Search among 11 crystals of space group P-3m1 for a volume per atom of 13.02 Å³, tolerance 0.40 Å³. Each candidate run separately with PBE in VASP 6.6.1. Mean atomic mass for all candidates, known beforehand:

```
candidate  mean atomic mass (u)
Zr2H3                     37.09
MgBe2S3                   23.08
Zn3Cl2                    53.41
PC                        21.49
Tm2GeF2                   89.70
MgCd5O6                   56.86
Li2AlO                    14.22
Y2CF2                     45.56
Bi2Te2O                  137.83
B3As2                     36.45
Ca2BF                     27.49
```

For crystals of space group P-3m1, a higher mean atomic mass mostly goes with a larger volume per atom. That is from earlier results. We use it to pick the next candidate.

First calculation, B3As2: 11.92 Å³. Too low a result points to a higher mean atomic mass, and Zr2H3, at 37.09 u, is calculated next, yielding 12.72 Å³. That matches the target of 13.02 Å³. This is the crystal we looked for.